## Screening of point defects in crystals that contain vanadium for substitution energy

Calculations with PBEsol in the unnamed plane-wave code, made for one candidate at a time, are used to identify which of 12 point defects in crystals that contain vanadium has a substitution energy of 2.2 eV, within 0.2 eV.

Earlier calculations give the distance to the site's neighbours of each candidate, as listed below.

```
candidate,crystal structure,defect,mean distance to neighbours (Å)
VPt3,Cu3Au type,"Ni-doped, cell of 32 atoms",2.6871
ZrVF6,Fm-3m,"W-doped, cell of 32 atoms",2.0394
V3Pd,Pm-3n,"Mo-doped, cell of 32 atoms",2.7799
BiVO4,I4_1/amd,"W-doped, cell of 36 atoms",1.7742
V5Mo,P-3m1,"Hf-doped, cell of 36 atoms",2.6992
V3Ni,Pm-3n,"Ti-doped, cell of 32 atoms",2.7076
TaVC2,R-3m,"Zr-doped, cell of 28 atoms",2.2374
CaV2O5,Pmmn,"In-doped, cell of 32 atoms",1.9606
V3Co,Pm-3n,"W-doped, cell of 32 atoms",2.6952
VTlO3,Pbcm,"H-doped, cell of 40 atoms",1.6846
V3Sn,Pm-3n,"Ti-doped, cell of 32 atoms",2.8806
V2AlC,P6_3/mmc,"B-doped, cell of 32 atoms",2.0378
```

Previous results show a trend within point defects in crystals that contain vanadium: a larger distance to the site's neighbours mostly goes with a lower substitution energy. The search uses this to choose.

First in line is Mo-doped V3Pd. Its calculated substitution energy is 0.3 eV.

Because the last result is too low, Zr-doped TaVC2 is chosen next for its smaller distance to the site's neighbours, 2.2374 Å. It yields −0.2 eV.

The result for Zr-doped TaVC2 moved away from the target, against the rule of thumb, so the distance to the site's neighbours is not all that determines the outcome. The search continues. A smaller distance to the site's neighbours is needed after this low result, and W-doped BiVO4, at 1.7742 Å, is calculated next, giving 2.1 eV.

That crystal meets the target of 2.2 eV, and the search stops here.